**Screening crystals that contain antimony for a given volume per atom**

This section describes a search among 12 crystals that contain antimony for a volume per atom of 22.14 Å³, within a tolerance of 0.60 Å³. Each candidate was calculated in turn with r2SCAN as implemented in VASP 6.6.1. We list below the mean atomic mass of all candidates, which is known beforehand.

| candidate | mean atomic mass (u) |
|---|---|
| Na3SbO4 (I-43m) | 32 |
| Al2InSbAs2 (I-4m2) | 73 |
| GaIn2SbAs2 (Cm) | 95 |
| B2SbAs (P-4m2) | 55 |
| Li2AgSb (F-43m) | 61 |
| SbNO (Cc) | 51 |
| Al4Sb2PN (R3m) | 50 |
| Al2In4Sb3N3 (Cm) | 77 |
| ZnIn2SnSb4 (I-42m) | 113 |
| B2SbAs (Pm) | 55 |
| AlIn2Sb2P (P3m1) | 89 |
| AlGa3Sb2N2 (Cm) | 63 |

For crystals that contain antimony, earlier results indicate that the volume per atom is mostly larger where the mean atomic mass is higher. The choice of candidates follows this trend.

The search begins with Li2AgSb. Its volume per atom is 17.98 Å³.

This is too low, so the next candidate should have a higher mean atomic mass. We chose Al2In4Sb3N3, with a mean atomic mass of 77 u, which gives 22.63 Å³.

This crystal therefore meets the requirement, and no further candidates need to be calculated.